Which of 11 films with (001) faces that contain silicon has a surface energy of 1.49 J/m², within 0.05 J/m²? We calculated the surface energy with PBE in VASP, one candidate at a time.

For each candidate, the mean nearest-neighbour distance is already available from earlier calculations and is given in the table below.

| candidate | crystal structure | film | mean nearest-neighbour distance (Å) |
|---|---|---|---|
| Ta2NbSi6(001) | C222 | 13.2 Å | 2.593 |
| HfPdSi(001) | Pnma | 3.8 Å | 2.484 |
| CoIrSi2(001) | P2_1 | 4.6 Å | 2.331 |
| RuSi(001) | P2_13 | 9.5 Å | 2.417 |
| W2Si3Ge(001) | Imma | 12.0 Å | 2.582 |
| MgSiO3(001) | Pnma | 4.8 Å | 1.783 |
| Al4SiO8(001) | C2/m | 22.3 Å | 1.779 |
| HfSi2(001) | Cmcm | 9.1 Å | 2.535 |
| CoNi4Si10(001) | C2/m | 8.1 Å | 2.316 |
| ZrSiO4(001) | I4_1/a | 5.3 Å | 1.742 |
| W2MoSi6(001) | Immm | 19.4 Å | 2.591 |

Earlier results establish a tendency within films with (001) faces that contain silicon: those with a larger mean nearest-neighbour distance mostly have a higher surface energy. The candidates were chosen with this in mind.

For ZrSiO4(001), the first candidate, the calculation yields 0.82 J/m². Since the result is too low, CoNi4Si10(001), whose mean nearest-neighbour distance is larger at 2.316 Å, was calculated next, giving 1.43 J/m². Fitting a straight line to the last two points, the target corresponds to a mean nearest-neighbour distance near 2.372 Å. CoIrSi2(001), at 2.331 Å, is the nearest candidate left and yields 1.46 J/m². This crystal thus satisfies the target of 1.49 J/m² within the tolerance and is the one sought.